Determination of the biaxial strain in the (0001) plane at which HfSe2 (CdI2 type) attains a target minimum optical phonon frequency

Calculations with MACE-MPA-0+D3(BJ) in MACE 0.3.16 were used to find the biaxial strain in the (0001) plane that brings the minimum optical phonon frequency of HfSe2 (CdI2 type) to 109 cm⁻¹ within 1 cm⁻¹. The computed settings are restricted to 0, +1, +2 and +3 %.

The search starts at 0 %, with a result of 122 cm⁻¹.

A value that is too high at the very end of the range leaves only the settings on one side to be tried, and the search accordingly moved to +2 %, where the result was 113 cm⁻¹.

A straight line through the last two runs reaches the target at about +2.9 %. The nearest available setting is +3 %, which gives 109 cm⁻¹.

This value lies within the tolerance of the target, and the search stops here.